A series of PBE calculations with VASP was used to identify the pressure at which the volume per atom of Sc2Sn2O7 (Fd-3m) comes to 11.7 Å³, within 0.1 Å³. Calculations are available only at the following settings: 0, 3, 6 and 12 GPa.

At 3 GPa, the calculation gives 11.9 Å³. Because pressure lowers the volume per atom, a value that is too high indicates on which side the target lies. The next run was therefore made at 12 GPa and yielded 11.4 Å³.

A straight line through the last two runs reaches the target at about 6.6 GPa. The nearest available setting, 6 GPa, gives 11.7 Å³. The result is within the tolerance, so no further runs were required.

For reference, all calculations are collected below in the sequence in which they were carried out.

<table>
<tr><th>pressure (GPa)</th><th>volume per atom (Å³)</th></tr>
<tr><td>3</td><td>11.9</td></tr>
<tr><td>12</td><td>11.4</td></tr>
<tr><td>6</td><td>11.7</td></tr>
</table>